Calculations with PBEsol in VASP determine at which pressure the elastic constant C11 of ZnCu (CsCl type) reaches 158.93 GPa, to within 2.00 GPa. The accessible settings are limited to 0, 2.5, 5 and 10 GPa.

The first run, at 0 GPa, gives 146.37 GPa. The opening run, at an extreme setting, gave too low a value. That leaves settings on a single side. Next is 2.5 GPa, with a result of 158.24 GPa. The value falls within the tolerance, and no further runs are needed.